# Finding the biaxial strain in the (100) plane at which Zn3CdHg2O6 (Cm) reaches a target density

At which biaxial strain in the (100) plane does the density of Zn3CdHg2O6 (Cm) reach 8.102 g/cm³, within 0.020 g/cm³? Calculations with PBEsol in VASP 6.6.1 answer this. Calculations can be done at -3, -1.5, 0, +1.5 and +3 % and at no other setting.

At +3 %, the first run gives 7.689 g/cm³.

It is known that stretching a crystal usually lowers its density. With the current value too low, the search continues at +1.5 %, which yields 7.784 g/cm³.

A linear estimate from the last two runs puts the target at about -3.5 %. The nearest available setting, -3 %, gives 8.114 g/cm³.

The result lies close enough to 8.102 g/cm³, so the search stops after three runs.